# Which biaxial strain in the (0001) plane gives SiPbN2 (P3m1) the density we want?

The task is to find the biaxial strain in the (0001) plane at which SiPbN2 (P3m1) has a density of 7.15 g/cm³, within 0.01 g/cm³. I use PBE+D3(BJ) in Quantum ESPRESSO 7.5 for the calculations. I can only run the calculations at -1, -0.5, 0, +0.5 and +1 %, so the answer must be picked from these settings.

At 0 %, the first result is 7.29 g/cm³. The current result is too high. I use the fact that stretching a crystal usually lowers its density to choose the side, and run +0.5 %. The result is 7.22 g/cm³.

Drawing a straight line through the last two results, I expect the target near +1.00 %. I run the closest available setting, +1 %, and get 7.16 g/cm³. This meets the target of 7.15 g/cm³ within the tolerance, and the search stops.